Among 11 crystals of four elements, I looked for one with a maximum zone-centre phonon frequency without LO shift of 669 cm⁻¹, within 30 cm⁻¹. I calculated the maximum zone-centre phonon frequency without LO shift with SevenNet-0+D3(BJ) in SevenNet 0.13.0, one candidate at a time. From earlier calculations I already have the volume per atom of every candidate. They are listed here:

\begin{tabular}{lr}
\hline
candidate & volume per atom (Å³) \\
\hline
YScAlN3 (P3m1) & 11.336 \\
Zn5Hg2Te6S (R3m) & 28.653 \\
MgZrTa2O8 (Cm) & 12.693 \\
ZrHfTi2Se8 (Cmm2) & 24.111 \\
Al2GaInSe6 (R3) & 21.890 \\
BiSbTeSe2 (R3m) & 28.896 \\
LiLa4AgO8 (Cmmm) & 13.758 \\
SrZr2PbO6 (Amm2) & 14.768 \\
Zn4Si3GeN8 (P1) & 10.612 \\
YSc2AlN4 (I-4m2) & 11.576 \\
Ti2BrN2F (Pmm2) & 14.637 \\
\hline
\end{tabular}

For crystals of four elements, the earlier data suggest a pattern: the volume per atom and the maximum zone-centre phonon frequency without LO shift mostly move in opposite directions. So when I needed a lower maximum zone-centre phonon frequency without LO shift, I looked at candidates with a larger volume per atom. I calculated Ti2BrN2F first. The result was 551 cm⁻¹. Too low. I picked YSc2AlN4 next, with a smaller volume per atom of 11.576 Å³, and obtained 634 cm⁻¹. Since the result was too low, the next candidate needed a smaller volume per atom. I chose Zn4Si3GeN8, with 10.612 Å³, and got 891 cm⁻¹. Since the result was too high, the next candidate needed a larger volume per atom. I chose YScAlN3, with 11.336 Å³, and got 696 cm⁻¹. That matches the target of 669 cm⁻¹ within the tolerance, which makes this crystal the one sought. The search took four runs.